So, for Cd4Te2SeS (P3m1), we're looking for the biaxial strain in the (0001) plane where the mean nearest-neighbour distance comes out at 2.649 Å, within 0.001 Å. Each run is a Stillinger-Weber calculation in LAMMPS. The runs available to us cover -1.5, -0.75, 0, +0.75 and +1.5 %, and nothing in between.

First we try 0 %, which gives 2.643 Å. With the value too low, and given that stretching a crystal usually moves its atoms apart, the next setting to try is +1.5 %. It gives 2.655 Å.

From a linear estimate based on the last two runs, the target should be near +0.75 %, so the next run is at +0.75 %, the nearest available, giving 2.649 Å. So we are within the tolerance of the target and can stop here.